To find which of 10 crystals that contain molybdenum reaches a band gap of 2.551 eV within 0.100 eV, the candidates are calculated one after another with VASP at the HSEsol level. Structural relaxation preceded the calculations and was performed with PBEsol. Each candidate's mean atomic mass, known from the outset, is collected in the table that follows.

```json
[
  {"candidate": "WMoO6 (P4mm)", "mean atomic mass (u)": 47.0},
  {"candidate": "WMo2Si6 (C222)", "mean atomic mass (u)": 60.5},
  {"candidate": "MoSi2 (P6_222)", "mean atomic mass (u)": 50.7},
  {"candidate": "WMoSe6 (P4mm)", "mean atomic mass (u)": 94.2},
  {"candidate": "RuMoN2 (P4/mmm)", "mean atomic mass (u)": 56.3},
  {"candidate": "Cs4MoS4 (P-43m)", "mean atomic mass (u)": 84.0},
  {"candidate": "Zr3HfMo2N6 (P-3m1)", "mean atomic mass (u)": 60.7},
  {"candidate": "MoTe2O9 (P-3m1)", "mean atomic mass (u)": 41.3},
  {"candidate": "Rb4MoS4 (P-43m)", "mean atomic mass (u)": 62.9},
  {"candidate": "MgMoO4 (Cmcm)", "mean atomic mass (u)": 30.7}
]
```

Since earlier results for crystals that contain molybdenum show that those with a higher mean atomic mass mostly have a smaller band gap, the mean atomic mass of each candidate offered a guide to where its band gap would lie.

Calculated first, Zr3HfMo2N6 has a band gap of 0.000 eV.

As the result falls short of the target, the search turns to a crystal with a lower mean atomic mass, namely MgMoO4 (30.7 u), and obtains 5.378 eV.

The linear estimate points to a mean atomic mass of about 46.5 u, and among the crystals still available WMoO6, at 47.0 u, lies closest. It gives 1.167 eV.

On a linear estimate from the two latest results, the target corresponds to a mean atomic mass of roughly 41.6 u, so MoTe2O9 (41.3 u), the closest of those left, is calculated next and yields 1.672 eV.

In this case the search was unsuccessful. Its guiding rule and the data gathered indicate that the wanted crystal would have a mean atomic mass between 30.7 u and 41.3 u. Because no untested candidate lies within that interval, the search stopped at this point, with MoTe2O9's value of 1.672 eV as the nearest result.